This section asks which pressure gives Cs2AgSbCl6 (Fm-3m) a mean nearest-neighbour distance of 2.83 Å, within 0.01 Å. Each run is a MACE-MPA-0 calculation in MACE 0.3.16. The calculations are limited to a fixed set of settings, namely 0, 2, 4 and 6 GPa.

At 0 GPa, the starting point, the result is 2.93 Å. So far the value is too high. Since pressure usually brings the atoms closer together, the next run moves to the side that this points to, with 4 GPa, and gives 2.83 Å. This is close enough to the target of 2.83 Å, within the tolerance, and the search ends after two runs.